Biaxial strain in the (0001) plane needed for the target volume per atom of CdTe (wurtzite)

This report tracks a search for the biaxial strain in the (0001) plane that brings the volume per atom of CdTe (wurtzite) to 33.482 Å³ within 0.040 Å³, using PBEsol in GPAW. Only the settings -1, -0.5, 0, +0.5 and +1 % are available for runs.

Run 1 at 0 % gives 33.869 Å³. It is known that stretching a crystal usually gives it more volume. With the value too high, the next setting is -0.5 %, and it gives 33.663 Å³.

A straight line through the last two results meets the target at about -0.94 %, so we run at the nearest available setting, -1 %, and get 33.457 Å³. This is close enough to the target, and the search ends after three runs.